One of 10 crystals of space group P3m1 is wanted whose Fermi velocity is 2.7 ×10⁵ m/s within 0.2 ×10⁵ m/s. The Fermi velocity comes from PBEsol runs in VASP 6.6.1, one crystal per run.

The mean atomic mass of each candidate, known beforehand, is listed below.

| candidate | mean atomic mass (u) |
|---|---|
| LiNiSeS | 44 |
| CrCoAsP | 54 |
| CoIrMo2 | 111 |
| HfCrN2 | 65 |
| AgRhRu2 | 103 |
| PdPtPbSb | 158 |
| AuSbTe2 | 143 |
| HfTaC | 124 |
| ScBP2 | 29 |
| SnTeSe | 108 |

Earlier results for crystals of space group P3m1 show that those with a higher mean atomic mass mostly have a higher Fermi velocity. This guides the choice of candidates. First run: AgRhRu2, giving 3.6 ×10⁵ m/s. The value exceeds the target, so the next candidate has a lower mean atomic mass. CrCoAsP, at 54 u, gives 2.8 ×10⁵ m/s. This is the crystal that was looked for. Total: two runs.